**Finding the shear strain between [010] and [100] that gives Ni3Sn4 (C2/m) a chosen mean nearest-neighbour distance**

The aim is to find the shear strain between [010] and [100] at which the mean nearest-neighbour distance of Ni3Sn4 (C2/m) reaches 2.559 Å, within 0.001 Å. Calculations with PBEsol in VASP answer this. The calculations are available only at the following settings: 0, +1.2, +2.4 and +3.6 %.

Starting at 0 %, the calculation returns 2.570 Å. The first run was made at an extreme setting. Its result was too high. This left only the settings on one side as candidates. The next choice was +2.4 %, which gave 2.563 Å. Drawing a straight line through the last two points places the target near +3.8 %. At +3.6 %, the nearest setting, the result is 2.559 Å. This result lies within the tolerance, so the search ends here.